The pressure is adjusted until the Fermi velocity of TiH2 (I4/mmm) lies within 0.02 ×10⁵ m/s of 2.73 ×10⁵ m/s. Each run uses PBE as implemented in VASP. Only the settings 0, 2.5, 5 and 7.5 GPa are accessible in the calculations.

A first calculation is made at 0 GPa. It yields 2.40 ×10⁵ m/s. The first run was made at an extreme setting. Its result was too low. This left only the settings on one side as candidates. The next choice was 5 GPa, which gave 2.62 ×10⁵ m/s. The last two runs suggest, by a linear estimate, a setting of about 7.5 GPa. The closest available one is 7.5 GPa. It gives 2.73 ×10⁵ m/s. This result lies within the tolerance, so the search ends here.